Using VASP with r2SCAN, candidates from 11 crystals that contain calcium are calculated one by one until the longitudinal speed of sound matches 5.8 km/s within 0.2 km/s. Each candidate's mean atomic mass is given below. It does not need to be calculated:

```json
[
  {"candidate": "Ca3SiO (Pm-3m)", "mean atomic mass (u)": 33},
  {"candidate": "CaMg3H8 (Immm)", "mean atomic mass (u)": 10},
  {"candidate": "Ca3CdF8 (Pm-3m)", "mean atomic mass (u)": 32},
  {"candidate": "CaS (rock salt)", "mean atomic mass (u)": 36},
  {"candidate": "Ca3PbF8 (Pm-3m)", "mean atomic mass (u)": 40},
  {"candidate": "CaPd2 (cubic Laves)", "mean atomic mass (u)": 84},
  {"candidate": "CaCdF4 (P4/mmm)", "mean atomic mass (u)": 38},
  {"candidate": "CaIn3 (Cu3Au type)", "mean atomic mass (u)": 96},
  {"candidate": "CaHg (CsCl type)", "mean atomic mass (u)": 120},
  {"candidate": "CaMgSe2 (P4/mmm)", "mean atomic mass (u)": 56},
  {"candidate": "CaTaNO2 (P4/mmm)", "mean atomic mass (u)": 53}
]
```

The choice is guided by earlier results for crystals that contain calcium, where a lower longitudinal speed of sound is mostly found together with a higher mean atomic mass. The first candidate is CaMg3H8, with a longitudinal speed of sound of 7.5 km/s. Too high. A higher mean atomic mass is needed, so Ca3PbF8 (40 u) is next, giving 5.5 km/s. From a linear estimate based on the last two results, the target lies near a mean atomic mass of 36 u. We take CaS (36 u) and get 6.8 km/s. Since the result is too high, we pick a crystal with a higher mean atomic mass, namely CaCdF4 (38 u), and get 5.7 km/s. Here the search ends, since this is the crystal we wanted.